Identifying a crystal with a specified change in volume per atom among phosphorus-doped crystals

Among 14 phosphorus-doped crystals, we searched for one with a change in volume per atom of -1.156 % to within 0.200 %. Each candidate was calculated in turn with PBE as implemented in VASP. For each candidate, the distance to the site's neighbours has been calculated previously. The values are collected below.

<table>
<tr><th>candidate</th><th>crystal structure</th><th>defect</th><th>mean distance to neighbours (Å)</th></tr>
<tr><td>HfC</td><td>I4/mmm</td><td>P-doped, −0.8% biaxial strain in the (001) plane, cell of 32 atoms</td><td>2.439</td></tr>
<tr><td>TiC</td><td>P6_3/mmc</td><td>P-doped, cell of 32 atoms</td><td>2.296</td></tr>
<tr><td>TaNbC2</td><td>P-6m2</td><td>P-doped, cell of 32 atoms</td><td>2.355</td></tr>
<tr><td>Zn3SeS2</td><td>Cm</td><td>P-doped, cell of 36 atoms</td><td>2.324</td></tr>
<tr><td>YSe</td><td>rock salt</td><td>P-doped, cell of 32 atoms</td><td>2.743</td></tr>
<tr><td>Ba2CuSeO2</td><td>P4/mmm</td><td>P-doped, cell of 24 atoms</td><td>2.155</td></tr>
<tr><td>TiSi4C5</td><td>R3m</td><td>P-doped, cell of 40 atoms</td><td>2.179</td></tr>
<tr><td>CdPt5As</td><td>P4/mmm</td><td>P-doped, cell of 28 atoms</td><td>2.465</td></tr>
<tr><td>WB2</td><td>P6_3/mmc</td><td>P-doped, cell of 48 atoms</td><td>1.864</td></tr>
<tr><td>CaN2</td><td>I4/mmm</td><td>P-doped, cell of 24 atoms</td><td>1.611</td></tr>
<tr><td>Ti2Pt2SiGe</td><td>P-4m2</td><td>P-doped, cell of 24 atoms</td><td>2.558</td></tr>
<tr><td>Si11Sn</td><td>Cm</td><td>P-doped, cell of 36 atoms</td><td>2.447</td></tr>
<tr><td>Zn3CdS4</td><td>P3m1</td><td>P-doped, cell of 32 atoms</td><td>2.451</td></tr>
<tr><td>Al2GaN3</td><td>Cm</td><td>P-doped, cell of 36 atoms</td><td>2.223</td></tr>
</table>

For phosphorus-doped crystals, earlier results indicate that the change in volume per atom is mostly smaller where the distance to the site's neighbours is larger. The choice of candidates follows this trend.

The first candidate was P-doped Si11Sn, with a change in volume per atom of -0.706 %.

With the result above the target, we turned to P-doped CdPt5As, whose distance to the site's neighbours of 2.465 Å is larger. It yielded -1.057 %.

It is therefore the crystal that was looked for. The search required two runs.